Finding the right band gap among crystals of space group R3 that contain oxygen

This search goes through 9 crystals of space group R3 that contain oxygen looking for a band gap of 1.890 eV (tolerance 0.100 eV). Each candidate is calculated on its own, using PBE+D3 in SIESTA.

The table below gives the volume per atom of each candidate, taken from earlier calculations.

| candidate | volume per atom (Å³) |
|---|---|
| Al2GaInO6 | 9.95 |
| MgZnSiGeO6 | 9.65 |
| AlGa2InO6 | 10.38 |
| MgZnSi2O6 | 9.13 |
| MgZnSn2O6 | 11.86 |
| Lu2AlGaO6 | 10.91 |
| AlGaIn2O6 | 10.97 |
| ZnCdP2O6 | 14.28 |
| MgZnGe2O6 | 10.22 |

The choice is guided by earlier results for crystals of space group R3 that contain oxygen, where a larger volume per atom mostly came with a smaller band gap.

1. Run 1 is MgZnSiGeO6, and the band gap comes out as 3.309 eV.
2. Since the value exceeds the target, the next candidate is AlGaIn2O6, whose volume per atom is larger at 10.97 Å³. Its result is 1.851 eV.

So this crystal is the one the search was after. Done after two runs.